## Selection of a crystal from films with (001) faces by its ionisation energy

The question is which of 9 films with (001) faces has an ionisation energy of 4.61 eV, within 0.10 eV. The ionisation energy is calculated with PBEsol in Quantum ESPRESSO, one candidate at a time. Known values of the band gap from earlier calculations are listed for all candidates.

```
candidate       crystal structure                    film  band gap (eV)
Sc2InN3(001)                 Immm                  19.2 Å            0.4
Ag2CO3(001)                P2_1/m                   9.8 Å            1.1
ScTaO4(001)                  C2/m                   6.5 Å            3.9
CsCl(001)               rock salt                  10.4 Å            4.7
PbTe(001)               rock salt                   9.7 Å            0.8
ZrNF(001)                  P2_1/c                   5.3 Å            1.4
Hf2Ti3O10(001)                  –  7 Å, Hf at the surface            2.1
ZnO(001)                rock salt                  14.9 Å            0.8
PbSO3(001)                   Pnma                  10.2 Å            3.4
```

Earlier results for films with (001) faces show a trend. Those with a larger band gap mostly have a higher ionisation energy. This guides the choice of candidates.

The search starts with Sc2InN3(001). The calculated ionisation energy is 3.75 eV. The result falls short. The search moves to a larger band gap. The candidate is ZrNF(001), at 1.4 eV. The result is 2.96 eV. The result for ZrNF(001) moved away from the target. This goes against the rule of thumb. The band gap is not all that counts. Since the value is too low, ScTaO4(001) follows. Its band gap of 3.9 eV is larger. The calculation gives 6.66 eV. The target should lie near a band gap of 2.5 eV, by a straight line through the last two results. Hf2Ti3O10(001) has 2.1 eV, the nearest value left. The calculation gives 4.65 eV. This crystal is the one sought. The search ends after four runs.